Looking for the biaxial strain in the (0001) plane that puts the volume per atom of InGaZnO4 (R3m) at 12.37 Å³ to within 0.02 Å³, using PBE calculations in VASP. The available settings are limited to -1.6, -0.8, 0, +0.8 and +1.6 %, and the answer must be sought among these.

The first run, at 0 %, gives 12.18 Å³.

+1.6 % is the next setting to try, since the current value is too low and stretching a crystal usually gives it more volume. It comes out at 12.38 Å³.

That is within the tolerance, so the search stops here after two runs.